Which of 12 crystals that contain titanium has a volume per atom of 9.467 Å³, to within 0.400 Å³? To answer this, the volume per atom is calculated candidate by candidate with r2SCAN, using the unnamed plane-wave code.

For every candidate the mean atomic mass is known in advance, and it is given in the table below.

```json
[
  {"candidate": "ZrTi2C", "structure": "Cmmm", "mean atomic mass (u)": 50},
  {"candidate": "TiVAs", "structure": "P4/nmm", "mean atomic mass (u)": 58},
  {"candidate": "TiMo3CN3", "structure": "P3m1", "mean atomic mass (u)": 49},
  {"candidate": "Ti4C3N", "structure": "Pm-3m", "mean atomic mass (u)": 30},
  {"candidate": "TiN", "structure": "R3m", "mean atomic mass (u)": 31},
  {"candidate": "Ba2ZrTiS6", "structure": "Fm-3m", "mean atomic mass (u)": 61},
  {"candidate": "TiPd2Sn", "structure": "Heusler", "mean atomic mass (u)": 95},
  {"candidate": "CaTiS3", "structure": "I4/mcm", "mean atomic mass (u)": 37},
  {"candidate": "Ti2Si", "structure": "P-62m", "mean atomic mass (u)": 41},
  {"candidate": "Sr2TiSnO6", "structure": "I4/m", "mean atomic mass (u)": 44},
  {"candidate": "TiVC", "structure": "P4/nmm", "mean atomic mass (u)": 37},
  {"candidate": "TiN", "structure": "NiAs type", "mean atomic mass (u)": 31}
]
```

In earlier results for crystals that contain titanium, those with a higher mean atomic mass have mostly shown a larger volume per atom too, and the selection of candidates relies on this.

The first candidate is TiMo3CN3, for which the volume per atom comes out as 9.995 Å³. Because the last result is too high, we move to Sr2TiSnO6, whose mean atomic mass of 44 u is lower. The calculation yields 12.577 Å³. The calculation for Sr2TiSnO6 does not follow the rule of thumb and leaves the value further from the target. The mean atomic mass is therefore not the sole factor, and the search continues. Since the result lies above the target, we turn to a crystal with a lower mean atomic mass, namely TiN (NiAs type) at 31 u. It gives 9.818 Å³. Since the value falls inside the tolerance, the search ends here with this crystal as the one sought.